## Finding the biaxial strain in the (0001) plane that gives Sb2Te2S (R3m) a chosen minimum direct gap

The question here is which biaxial strain in the (0001) plane sets the minimum direct gap of Sb2Te2S (R3m) to 0.46 eV, within 0.01 eV, and we answer it with PBE+D3 calculations in GPAW 26.7.0. We use crystal structures that were relaxed beforehand with PBE+D3(BJ). Only the settings 0, +0.75, +1.5 and +2.25 % are open to calculation.

The first run, at +1.5 %, gives 0.34 eV. Since the result is too low and one run does not fix the direction, a second run follows at +0.75 %. It gives 0.39 eV.

From a linear estimate through the last two runs, the target lies at about −0.30 %. The closest setting we can use is 0 %, which gives 0.45 eV. At 0 % we reach 0.45 eV, close enough to 0.46 eV, so the search stops after three runs.